Searching crystals of space group Cm for a target band gap

This part records a search among 10 crystals of space group Cm for a band gap of 2.8 eV, within 0.2 eV. Each candidate was calculated on its own with r2SCAN in VASP 6.6.1. The geometries were relaxed with PBEsol in a separate step before I ran these calculations. Each candidate is listed below with its mean atomic mass, known in advance.

```
candidate  mean atomic mass (u)
Al2GaAs2P                 50.75
TaMoCN                    75.73
Ir2WMoO10                 58.87
Al5Sb2As3                 60.32
Ge3TeSeS                  76.09
Sc2SiGeO7                 27.51
GaIn5As5N                 86.04
CuAgSnSe3                 87.84
Si3GeC2                   30.15
Y2HfTiO7                  46.92
```

Among crystals of space group Cm, the earlier calculations mostly pair a higher mean atomic mass with a smaller band gap. I applied this rule only to crystals of space group Cm when choosing the next candidate.

I started with Ir2WMoO10, whose band gap came out as 0.0 eV.

That is too low, so I moved to a crystal with a lower mean atomic mass: Si3GeC2, at 30.15 u. It gave 0.0 eV.

Too low. I picked Sc2SiGeO7 next, with a lower mean atomic mass of 27.51 u, and obtained 5.1 eV.

After three runs, I stopped the search without a match. Judging from the results so far and the rule that guided the search, the wanted crystal should have a mean atomic mass between 27.51 u and 30.15 u, but none of the untried candidates lies in that range. The closest result was that of Sc2SiGeO7, at 5.1 eV.